In this protocol the pressure is varied until the Fermi velocity of Sb (Pm-3m), calculated with PBEsol in Elk, matches 15.795 ×10⁵ m/s within 0.020 ×10⁵ m/s. The geometries entering the calculations had been obtained earlier by relaxation with r2SCAN. The setup permits computations at 0, 1.5, 3, 4.5 and 6 GPa, and no further settings are included in the series.

Starting at 0 GPa, we obtain 15.674 ×10⁵ m/s. The extreme setting used in the first run produced a value that was too low, which leaves only one side of the range open. The run with 3 GPa follows and gives 15.934 ×10⁵ m/s. Fitting a straight line to the last two results suggests a setting of about 1.4 GPa. The run at 1.5 GPa, which is closest to this estimate, gives 15.802 ×10⁵ m/s. The target of 15.795 ×10⁵ m/s is thus met within the tolerance, which concludes the search.